Search over the strain along [110] under uniaxial stress for a target volume per atom of LuGa5Co (P4/mmm)

The aim is a volume per atom of 16.98 Å³ for LuGa5Co (P4/mmm), within 0.01 Å³. The strain along [110] under uniaxial stress required is searched for with MACE-MPA-0 in MACE 0.3.16. No settings other than -1.6, -0.8, 0, +0.8 and +1.6 % were considered in the runs.

The first calculation, at 0 %, results in 16.92 Å³. So far the value is too low. +1.6 % is tried next, since stretching a crystal usually gives it more volume. It gives 17.05 Å³. A linear estimate from the last two runs places the target at about +0.74 %, so the nearest available setting, +0.8 %, is used. It gives 16.98 Å³. This result lies within the tolerance, so no further runs are made.

The complete sequence of runs is given in the table below.

| strain (%) | volume per atom (Å³) |
|---|---|
| 0 | 16.92 |
| 1.6 | 17.05 |
| 0.8 | 16.98 |